**Screening crystals of four elements for a wanted band gap**

Search over 11 crystals of four elements for a band gap of 1.10 eV within 0.10 eV. Method: HSE06 in the unnamed code, one candidate per run. The crystal structures were relaxed beforehand with r2SCAN.

The mean atomic mass, already known, is listed for each candidate:

\begin{tabular}{lrr}
\hline
candidate & structure & mean atomic mass (u) \\
\hline
B5SbAs3P & R3m & 43.16 \\
SrMg2InGe & I4mm & 64.74 \\
Hg5TeSe3S & Imm2 & 139.95 \\
Al6SbAs3P2 & P3m1 & 47.53 \\
Al2Ag2TeSe3 & C2 & 79.28 \\
Ga2AgAsSe2 & I-4m2 & 80.03 \\
ScGaCu2O4 & P-3m1 & 38.22 \\
Zn4TeSe2S & Amm2 & 72.39 \\
Sr2NiTeO6 & I4/m & 45.75 \\
NaLuRhSb & P4\_222 & 105.66 \\
ZrHf2WN4 & P3m1 & 86.01 \\
\hline
\end{tabular}

Among crystals of four elements, a higher mean atomic mass has mostly gone with a smaller band gap in earlier results, and the choice follows this.

Start with Sr2NiTeO6: 3.69 eV.

Too high, hence NaLuRhSb, with mean atomic mass 105.66 u, which is higher. It gives 0.00 eV.

Linear estimate from the last two results: mean atomic mass about 87.80 u. Closest remaining: ZrHf2WN4 at 86.01 u, result 0.00 eV.

Below the target, so a lower mean atomic mass is needed: SrMg2InGe, at 64.74 u, gives 0.00 eV.

The result is too low. Al6SbAs3P2, with the lower mean atomic mass of 47.53 u, follows and gives 1.13 eV.

This is the crystal sought. The search took five runs.